# A hunt through crystals of space group R3m that contain nickel for a target basal-plane product of resistivity and mean free path

Among 8 crystals of space group R3m that contain nickel, we calculate the basal-plane product of resistivity and mean free path of one candidate at a time with PBE in VASP, looking for one within 0.20 ×10⁻¹⁶ Ω m² of 8.43 ×10⁻¹⁶ Ω m². Earlier calculations already give the volume per atom of each candidate, as listed below.

| candidate | volume per atom (Å³) |
|---|---|
| AlNiCu3 | 12.4 |
| Al2NiAg | 15.1 |
| Al2CoNi | 13.0 |
| AlCoNi2 | 11.6 |
| CoNi2Pt | 12.4 |
| Al3NiAg | 15.4 |
| NiCu2Ru | 12.3 |
| CoNi2Pd | 12.2 |

Past results for crystals of space group R3m that contain nickel point the way, since a larger volume per atom in these crystals has mostly come with a larger basal-plane product of resistivity and mean free path.

AlCoNi2 goes first, and its basal-plane product of resistivity and mean free path comes out at 7.87 ×10⁻¹⁶ Ω m².

The value lies below the target. A crystal with a larger volume per atom should help, so CoNi2Pd (12.2 Å³) is next, giving 5.15 ×10⁻¹⁶ Ω m².

CoNi2Pd breaks the rule of thumb. Its result lies further from the target, which shows that the volume per atom alone does not decide the outcome. Since the value falls short, we look for a larger volume per atom and choose Al2NiAg, with 15.1 Å³. Its result is 8.99 ×10⁻¹⁶ Ω m².

The result is above the target, so we turn to a crystal with a smaller volume per atom, namely Al2CoNi (13.0 Å³), which gives 8.49 ×10⁻¹⁶ Ω m².

That settles it: this crystal is the one we were after.